The task: find the biaxial strain in the (001) plane at which Li2ZrO3 (C2/c) has a density of 4.05 g/cm³, within 0.02 g/cm³. We calculate with PBE in VASP. The answer has to come from a fixed set of settings, because runs are possible only at -3, -1.5, 0, +1.5 and +3 %.

A first calculation at 0 % gives 4.09 g/cm³. The value so far is too high. Since stretching a crystal usually lowers its density, we move to +3 %, which gives 3.90 g/cm³. The runs at 0 % and +3 % lie on either side of the target. We therefore calculate at +1.5 % and find 3.99 g/cm³. The search ends without a match. Between the neighbouring settings 0 % and +1.5 % the result crosses 4.05 g/cm³, yet both miss the tolerance. 0 % gives the nearest value, 4.09 g/cm³, and the crossing lies at about +0.6 % by linear interpolation.

Here are all the runs from this section, in the order we carried them out.

| strain (%) | density (g/cm³) |
|---|---|
| 0 | 4.09 |
| 3 | 3.90 |
| 1.5 | 3.99 |